Crystals that contain nitrogen with a given elastic constant C44

For 12 crystals that contain nitrogen, the question is which one has an elastic constant C44 of 161.33 GPa within 4.00 GPa. Runs use PET-OMat-S with UPET, one crystal at a time. The following values of formation energy come from earlier calculations on the candidates.

| candidate | formation energy (eV/atom) |
|---|---|
| GaAlN2 (P-4m2) | −0.979 |
| Nb4CN4 (I4/m) | −0.804 |
| Zr2HfCN2 (P3m1) | −1.567 |
| Al2GaIn2N5 (R3m) | −0.567 |
| YIn2N3 (P-3m1) | −0.431 |
| Hf2CrMoN4 (P4mm) | −1.084 |
| Mg3H3N (Pm-3m) | −0.461 |
| RbScCuN2 (P-4m2) | −0.445 |
| ZrTi2CN2 (P3m1) | −1.465 |
| Al2GaAsN2 (I-4m2) | −0.539 |
| VCrMo4N6 (P3m1) | −0.600 |
| Sc5FeN6 (P-3m1) | −1.603 |

Among crystals that contain nitrogen, a higher formation energy has mostly gone with a lower elastic constant C44 in earlier results. The choice of the next candidate relies on this, within crystals that contain nitrogen only.

1. First candidate: YIn2N3, giving 74.38 GPa.
2. The result falls short of the target. Next is GaAlN2, whose formation energy is lower at −0.979 eV/atom, and it gives 159.63 GPa.

With this result the crystal meets the target of 161.33 GPa, after two runs in all.